Target Young's modulus in crystals that contain arsenic: candidate search

Among 11 crystals that contain arsenic, one with a Young's modulus of 88 GPa ± 2 GPa is sought. Each candidate is calculated in turn, using PET-MAD-S 1.6 in UPET 0.3.1.

For each candidate, the volume per atom is already available from earlier calculations. Values are listed below.

\begin{tabular}{lr}
\hline
candidate & volume per atom (Å³) \\
\hline
BaAsF (Cmcm) & 23.908 \\
Ba2Cu2AsP (P-6m2) & 24.226 \\
Al2SbAs (Pmm2) & 26.082 \\
Cs2AgAsBr6 (P4/mmm) & 33.063 \\
Al4In2As5P (Pm) & 24.199 \\
Ga2In4Sb3As3 (C2) & 29.451 \\
AlGa2As2N (P3m1) & 18.411 \\
MgSiAs2 (Pna2\_1) & 23.575 \\
InAs (rock salt) & 22.981 \\
Al2GaSb2As (I-4m2) & 27.007 \\
ZnCdSi2As4 (I-4) & 22.727 \\
\hline
\end{tabular}

Guide for the choice: in earlier results on crystals that contain arsenic, those with a larger volume per atom mostly had a lower Young's modulus.

First candidate: AlGa2As2N. Its Young's modulus is 111 GPa. Too high. Next is ZnCdSi2As4, with the larger volume per atom of 22.727 Å³, giving 97 GPa. By a linear estimate from the last two results, the target lies at about 25.502 Å³ in volume per atom. Next is Al2SbAs (26.082 Å³): 84 GPa. The last two results, joined by a straight line, place the target near a volume per atom of 25.050 Å³. Ba2Cu2AsP, with 24.226 Å³, is closest of those left. Result: 89 GPa. This crystal is the one sought. Search complete.